### Selecting from crystals that contain iron by longitudinal speed of sound

This search goes through 12 crystals that contain iron to find a longitudinal speed of sound of 5.660 km/s, within 0.080 km/s. One candidate is calculated at a time, using MACE-MPA-0 in MACE.

Earlier calculations give the mean nearest-neighbour distance for each candidate, as listed below.

| candidate | mean nearest-neighbour distance (Å) |
|---|---|
| FeMoSi2 (P2_1) | 2.34 |
| TiFeCoNi (Pmm2) | 2.53 |
| Fe2CoMo3B3 (Amm2) | 2.22 |
| ZnFe3N (Pm-3m) | 2.04 |
| V2MnFe (P4/mmm) | 2.48 |
| Fe3Co2Ni7 (Pmm2) | 2.50 |
| FeCo2NiB4 (Pm) | 1.96 |
| FeNi3Pd2 (P4mm) | 2.57 |
| Fe2PdRu (P4/mmm) | 2.60 |
| Mn2Fe3Ni4Pt (P4mm) | 2.54 |
| MgFeCo2 (P4/mmm) | 2.50 |
| Fe7Pt (Cmmm) | 2.51 |

The search relies on a trend seen in earlier results for crystals that contain iron. Those with a larger mean nearest-neighbour distance mostly have a lower longitudinal speed of sound. The first calculation, for V2MnFe, gives 6.713 km/s. Too high. The search moves to a larger mean nearest-neighbour distance and takes Fe2PdRu (2.60 Å). Its result is 5.147 km/s. The last two results, on a straight line, point to a mean nearest-neighbour distance of about 2.56 Å. Among those left, FeNi3Pd2 is closest with 2.57 Å. Its result is 5.388 km/s. That is too low, so the next candidate has a smaller mean nearest-neighbour distance: MgFeCo2, with 2.50 Å. It gives 5.847 km/s. By a linear estimate from the last two results, the target lies near a mean nearest-neighbour distance of 2.53 Å. The closest candidate left is TiFeCoNi (2.53 Å). It gives 5.675 km/s. That matches the target of 5.660 km/s, so this is the crystal sought. The search stops here.